Search for a target band gap among crystals of four elements

Using r2SCAN+D3(BJ) in the unnamed plane-wave code, the band gap is calculated for candidates from a set of 14 crystals of four elements, one after another, until one reaches 3.779 eV within 0.100 eV. Values of the formation energy for the candidates are known from earlier calculations and are collected below.

| candidate | structure | formation energy (eV/atom) |
|---|---|---|
| YScGaN3 | P3m1 | −1.429 |
| BaCaZr2O6 | Cmmm | −3.565 |
| Hg3Sb2S2Cl8 | C2/m | −0.851 |
| LaHf2CuO6 | P4/mmm | −3.088 |
| SrAgBiSe3 | P2_1/m | −0.991 |
| AlInSO2 | P1 | −1.968 |
| YGaIn2N4 | Cm | −0.603 |
| BaCaZr2O6 | P4/mmm | −3.545 |
| ReWTe2S2 | P-6m2 | −0.215 |
| Cu2WP2Cl2 | Fmm2 | −0.165 |
| AlGa2As2P | P3m1 | −0.528 |
| MgBiSbO6 | P4_2nm | −1.716 |
| Nb2W2MoS10 | Cm | −1.124 |
| ZrHf2Te2S4 | C2/m | −1.579 |

For crystals of four elements, earlier results show a general trend: where the formation energy is higher, the band gap is mostly smaller. This trend guides the choice.

The calculation for Cu2WP2Cl2, the first candidate, gives 0.354 eV. Because the last result is too low, the search moves to a crystal with a lower formation energy, namely LaHf2CuO6 (−3.088 eV/atom). The result is 1.239 eV. The value falls short of the target. The next choice is BaCaZr2O6 (Cmmm), which has a lower formation energy of −3.565 eV/atom, and the calculation gives 3.723 eV. Since this result is within the tolerance of the target value, the search among the candidates is complete.